## Control of the minimum optical phonon frequency of Ba2NF (P-3m1) by the biaxial strain in the (0001) plane

To find where the minimum optical phonon frequency of Ba2NF (P-3m1) equals 40 cm⁻¹ within 6 cm⁻¹, we vary the biaxial strain in the (0001) plane and calculate each setting with PBE in VASP. We compute this quantity only at 0, +1.5, +3 and +4.5 %.

We start at 0 % and obtain 73 cm⁻¹.

The search starts at one end of the range, where the value turns out too high. The remaining settings all lie on one side, and the run with +3 % returns 60 cm⁻¹.

Moving further, to +4.5 %, gives 28 cm⁻¹, as the previous step went the right way but stopped short of the target.

No setting meets the tolerance. The target of 40 cm⁻¹ lies between the results for the neighbouring settings +3 % and +4.5 %, but neither falls close enough. The closest is +4.5 %, with 28 cm⁻¹, and a straight line between the two results reaches the target at about +3.9 %.